# Adjusting the biaxial strain in the (100) plane to set the mean nearest-neighbour distance of Sn3TeSeS (I4mm)

At which biaxial strain in the (100) plane does the mean nearest-neighbour distance of Sn3TeSeS (I4mm) reach 2.8382 Å, within 0.0002 Å? Calculations with PBEsol in VASP 6.6.1 answer this. We are restricted to the settings -2, -1, 0, +1 and +2 %, since these are the only ones for which calculations can be run.

Starting at 0 %, we find 2.8400 Å.

The value is too high. Since one run alone does not show which way to go, we make a second at −2 %, which gives 2.8535 Å.

The last step went the wrong way, so the next run is made on the other side, at +2 %. It gives 2.8377 Å.

Since the target falls between the results at 0 % and +2 %, we choose +1 %, which lies between them, and obtain 2.8382 Å.

With this result inside the tolerance, the search is complete. It took four runs.